**Crystals that contain iron screened for a given elastic constant C11**

The task was to find which of 12 crystals that contain iron had an elastic constant C11 of 409.44 GPa, within 5.00 GPa. The elastic constant C11 was calculated with MACE-MPA-0 in MACE for one candidate at a time.

The table below gives the volume per atom for each candidate, taken from calculations made earlier.

| candidate | volume per atom (Å³) |
|---|---|
| MnFe2PtGe2 (P3m1) | 13.6 |
| FeRuBi2O6 (R3) | 13.0 |
| Mn2Fe3CoNi4 (P4mm) | 11.5 |
| Ga2Fe3Co3Ir2 (P4mm) | 12.7 |
| Cr3Fe3Ni2N2 (P-4m2) | 10.6 |
| FeNi2Rh (Heusler) | 12.4 |
| Mn3FeGe4 (R3) | 13.4 |
| Fe4CoNi3 (R3m) | 11.6 |
| Fe2CoNi (I4/mmm) | 11.5 |
| Mg3FeS8 (R-3) | 17.7 |
| FeNiC2O6 (R-3) | 9.7 |
| Mn2CdFe4Pb (R-3m) | 14.5 |

Earlier results for crystals that contain iron showed that those with a larger volume per atom mostly had a lower elastic constant C11, and this guided the choice of candidates. The calculation for the first candidate, FeNi2Rh, gave 156.45 GPa. Because the last result was too low, Cr3Fe3Ni2N2, with a smaller volume per atom of 10.6 Å³, was calculated next and gave 407.68 GPa. This was the crystal in question, found after two runs.